Finding a target density of states near the Fermi level among crystals that contain lanthanum

Among 14 crystals that contain lanthanum, the search looks for one with a density of states near the Fermi level of 0.212 states/eV per atom (within 0.020 states/eV per atom). Each candidate is calculated separately with r2SCAN in VASP 6.6.1. Structural relaxation was done beforehand with PBEsol, and the values here were calculated on those structures.

Below, the candidates are listed with their mean atomic mass, which did not need to be calculated for the search.

| candidate | mean atomic mass (u) |
|---|---|
| LiLaTiNbO6 (F-43m) | 38 |
| LaFeS3 (cubic perovskite) | 58 |
| LaIr2Si2 (I4/mmm) | 116 |
| LaCeH4 (R-3m) | 47 |
| CaLaCd2 (Heusler) | 101 |
| La2HgSi2Pb (Imm2) | 124 |
| CsLaTi2S6 (P-6m2) | 56 |
| La2PdSi6 (Amm2) | 61 |
| La3GaN4 (Pm-3m) | 68 |
| LaPd5 (P6/mmm) | 112 |
| LaTaZn2N4 (I-4m2) | 63 |
| LaCo2Si2 (I4/mmm) | 63 |
| LaMn2Ag3 (P6/mmm) | 95 |
| La3Au (P6_3/mmc) | 153 |

For crystals that contain lanthanum, the mean atomic mass and the density of states near the Fermi level have mostly risen together in earlier results. Those with a higher mean atomic mass tend to have a higher density of states near the Fermi level, and this guides the choice.

LaCeH4 is calculated first, with a result of 0.428 states/eV per atom.

Too high, so the next choice is LiLaTiNbO6, whose mean atomic mass is lower (38 u). The result is 0.206 states/eV per atom.

This crystal fits the search, and no further candidates are needed.